Crystals of three elements: looking for a chosen mean nearest-neighbour distance

Which of 12 crystals of three elements has a mean nearest-neighbour distance of 2.23 Å, within 0.03 Å? We calculate the mean nearest-neighbour distance one candidate at a time with LDA in CP2K 2026.2.

For every candidate, the mean atomic mass is known in advance. Here they are:

| candidate | structure | mean atomic mass (u) |
|---|---|---|
| TiHS2 | Cmcm | 28.2 |
| SiGe5N8 | R-3m | 35.9 |
| AlB2As3 | Fmm2 | 45.6 |
| LaSO | Cmce | 62.3 |
| ZrTiSn2 | Pmn2_1 | 94.1 |
| Zn5Se2S3 | Cm | 58.1 |
| Ga3In2As5 | I-4m2 | 81.3 |
| In2CS | R3m | 68.4 |
| BSi2N | Pmm2 | 20.2 |
| SiPbO3 | Cm | 56.7 |
| GaB2N3 | C2/m | 22.2 |
| V2SnC | P6_3/mmc | 58.2 |

Past results for crystals of three elements point the way: a higher mean atomic mass has mostly come with a larger mean nearest-neighbour distance, and the choice follows from that. The first candidate is ZrTiSn2, and its mean nearest-neighbour distance comes out as 2.77 Å. Being too high, this points towards a lower mean atomic mass. The candidate V2SnC, with a mean atomic mass of 58.2 u, gives 2.22 Å. This is the crystal we were looking for, so the search stops here.